Target mean nearest-neighbour distance of La2SO2 (P-3m1) via control of pressure

The question is at which pressure the mean nearest-neighbour distance of La2SO2 (P-3m1) equals 2.498 Å, to within 0.004 Å. It is answered by PBEsol calculations carried out in VASP 6.6.1. Runs are available only at the following settings: 0, 4, 8 and 16 GPa.

First run: setting 0 GPa, result 2.520 Å. The current result is too high. It is known that pressure usually brings the atoms closer together. Accordingly, 4 GPa is chosen next. Result: 2.496 Å. This is within the tolerance, and the search ends.